For NbAlO4 (P-4m2), we look for the pressure that gives a lattice parameter a of 3.3579 Å within 0.0040 Å, using CHGNet 0.3.0+D3(BJ) calculations in the chgnet package. The setup permits runs at 0, 5, 10 and 20 GPa. No intermediate or further settings enter the calculation.

The first run, at 0 GPa, gives 3.4017 Å.

The current value is too high. Since pressure usually shortens the lattice parameters, the search moves to 10 GPa, which gives 3.3595 Å.

The target is met at 10 GPa, with 3.3595 Å. In total we use two runs.